A target transverse speed of sound among crystals that contain sulfur

Using Stillinger-Weber in LAMMPS, we go through 9 crystals that contain sulfur one at a time, looking for a transverse speed of sound of 2.204 km/s within 0.050 km/s. The table lists the volume per atom of each candidate, as known from earlier calculations.

| candidate | volume per atom (Å³) |
|---|---|
| Zn4Hg4Te5S3 (P3m1) | 27.1 |
| Hg5TeSe2S2 (Imm2) | 27.9 |
| Hg8Te6SeS (Pmm2) | 31.7 |
| Cd4SeS3 (P3m1) | 25.5 |
| Zn5CdSe3S3 (Cm) | 22.2 |
| Zn4CdTe2Se2S (Cm) | 25.4 |
| ZnCd2Hg2S5 (Cm) | 23.9 |
| Cd7Se3S4 (R3m) | 26.0 |
| Zn3CdSeS3 (Amm2) | 21.8 |

The choice is guided by earlier results for crystals that contain sulfur, in which those with a larger volume per atom mostly have a lower transverse speed of sound. The first candidate is Hg5TeSe2S2, and its transverse speed of sound comes out as 1.508 km/s. That is too low, so next we take a crystal with a smaller volume per atom: ZnCd2Hg2S5, whose volume per atom is 23.9 Å³. It gives 2.197 km/s. Close enough to 2.204 km/s. This crystal is the one we were after.